Which share of Nb replaced by V brings the lattice parameter c of NbC (rock salt) to 4.31 Å, within 0.02 Å? The answer is sought with PET-MAD-S 1.6 in UPET. Calculations are available only at the following settings: 0, 33.3, 66.7 and 100 %.

We start at 100 % and obtain 4.14 Å.

The opening run took the outermost setting and fell short of the target. This leaves a single direction open. Moving to 66.7 % gives 4.31 Å.

Here the result meets the tolerance, and the search ends.